### Finding the share of S replaced by Se that gives Zr3HfS8 (C222) a target lattice parameter a

We look for the share of S replaced by Se at which Zr3HfS8 (C222) has a lattice parameter a of 7.538 Å, within 0.020 Å, and run r2SCAN calculations in VASP 6.6.1 to find it. Runs exist only at the following settings: 0, 25, 50, 87.5 and 100 %.

At 0 %, the first calculation yields 7.163 Å. A value that is too low at the outermost setting leaves only one direction open. The search therefore tries 25 % next and obtains 7.262 Å. Drawing a straight line through the last two results, we expect the target at about 95 %. The run at 100 %, the nearest option, yields 7.527 Å. That matches the target of 7.538 Å within the tolerance, and the search ends after three runs.